**Finding the share of Cd replaced by Mg that sets the volume per atom of CdO (rock salt)**

At which share of Cd replaced by Mg does the volume per atom of CdO (rock salt) reach 12.72 Å³, within 0.20 Å³? We answer this with MACE-MPA-0 calculations in MACE. The search is limited to 0, 25, 50, 75 and 100 %. Runs at other settings are not possible.

At 100 %, the first run gives 9.64 Å³. The first run used an end setting and gave a value that was too low. Only settings on one side remain. The next is 50 %, which gives 11.99 Å³. A straight line through the last two points gives about 34 %. The nearest available setting is 25 %. It yields 12.85 Å³. This lies within the tolerance of the target. The search took three runs.